Among 12 crystals of space group Cm, a crystal is sought whose mean nearest-neighbour distance equals 2.526 Å to within 0.040 Å. Candidates are calculated one after the other with PBEsol in VASP.

For all candidates, the mean atomic mass is available beforehand. The values are as follows.

| candidate | mean atomic mass (u) |
|---|---|
| In2CdSnAsP3 | 78.58 |
| GaIn5As6 | 91.11 |
| Y2GaN3 | 48.26 |
| Al4Ga2AsN5 | 32.69 |
| Ti2Ta2CN3 | 63.96 |
| Al5CoAg | 43.10 |
| Zr5HfC3N3 | 59.39 |
| Ga2AsP | 61.34 |
| ScAl3B2N6 | 19.30 |
| Sc3ZrHf4Si4Ge4 | 83.93 |
| Al2GaB2N5 | 21.53 |
| Sn2TeSe | 111.00 |

In earlier results for crystals of space group Cm, the mean atomic mass and the mean nearest-neighbour distance mostly rise together: a higher mean atomic mass goes with a larger mean nearest-neighbour distance. This is used to select candidates.

A first calculation for Ga2AsP yields 2.380 Å. With the value too low, In2CdSnAsP3 is chosen next for its higher mean atomic mass of 78.58 u. Its result is 2.542 Å. The target is reached with In2CdSnAsP3, whose calculated value is 2.542 Å, after two runs.